## On locating a prescribed effective hole mass among crystals that contain oxygen

An effective hole mass of 1.1 mₑ, within 0.1 mₑ, is to be found among 12 crystals that contain oxygen. Calculations with PBEsol+D3(BJ) in GPAW are carried out for one candidate at a time. Relaxation of the crystal structures had been carried out with PBEsol before the present calculations were made.

The band gap of each candidate is known from earlier calculations and is listed in the table below.

```
candidate   structure  band gap (eV)
AlGa2InO6          R3           2.66
In2Ge2O7        Fd-3m           1.32
Si2CO6             C2           6.19
AlGa3O6            Cm           2.66
AlBiO3            R3m           2.48
SiGeSn2O8        Cmm2           1.44
SiO2         P4_12_12           5.59
Ge2N2O           Imm2           2.71
KClO3          P2_1/m           5.40
IClO              R-3           1.02
CdCO3            R-3c           2.76
Mg3Zn4CdO8         Pm           0.86
```

Among crystals that contain oxygen, earlier results indicate that the effective hole mass is mostly larger where the band gap is larger. The candidates are selected with this in mind.

1. As the first candidate, Si2CO6 is taken. Its effective hole mass comes out as 2.7 mₑ.
2. The value is too high. The next candidate is therefore KClO3, whose band gap is smaller, at 5.40 eV, and for which 6.0 mₑ is obtained.
3. For KClO3, the result departs from the target instead of approaching it. The band gap therefore cannot be the sole guide, and the search goes on. A crystal with a smaller band gap is needed because the last value is too high. The choice falls on IClO (band gap 1.02 eV), which gives 1.2 mₑ.

This crystal meets the target of 1.1 mₑ within the tolerance and is thus the one that was sought. The search required three runs.